Using LDA (VWN) in FLEUR MaX-R8.1, we calculate the band gap of 11 crystals of four elements one by one until a value of 0.86 eV, within 0.03 eV, is found. The crystal structures had been relaxed with rVV10 before these calculations. The mean atomic mass of each candidate is already known and is listed below.

| candidate | structure | mean atomic mass (u) |
|---|---|---|
| InGeSb3S7 | P3m1 | 65 |
| GeBi2Sb2Te7 | P-3m1 | 136 |
| PbAs2Te2S2 | R-3m | 97 |
| ZrWTe2S2 | P-6m2 | 99 |
| Ge4TeSeS2 | Pm | 70 |
| ReMoSe3S | P3m1 | 92 |
| In2GeSb2Te7 | P3m1 | 120 |
| WMoSe3S | P3m1 | 91 |
| In2GeBi2Te7 | P-3m1 | 134 |
| Sc2Ge2SeS4 | P3m1 | 49 |
| SnPbSeS | Pm | 109 |

For crystals of four elements, earlier results indicate that the band gap is mostly smaller when the mean atomic mass is higher. The search makes use of this.

A first calculation for Ge4TeSeS2 yields 0.77 eV. The result lies below the target. Moving to a lower mean atomic mass, we calculate InGeSb3S7 (mean atomic mass 65 u) and find 0.48 eV. Contrary to the rule of thumb, InGeSb3S7 takes the result further from the target. The mean atomic mass evidently does not decide alone, and we continue. Since the result is too low, the next candidate should have a lower mean atomic mass. We choose Sc2Ge2SeS4, with 49 u, and obtain 0.87 eV. With this result, the crystal sought has been found, after three runs in total.